Looking for the biaxial strain in the (100) plane that gives InB2N3 (Cmc2_1) the wanted in-plane stress

This search looks for the biaxial strain in the (100) plane that brings the in-plane stress of InB2N3 (Cmc2_1) to 4.54 GPa (tolerance 1.00 GPa). Calculations use PET-OMAD-S in UPET. The available settings are limited to -1.5, -0.75, +0.75 and +1.5 %, and the answer must be sought among these.

Starting point +1.5 %, result 9.60 GPa.

With the value too high and knowing that more stretching needs more tensile stress, we step over to +0.75 %. That run gives 5.07 GPa.

This falls within the tolerance of the target, and the search ends after two runs.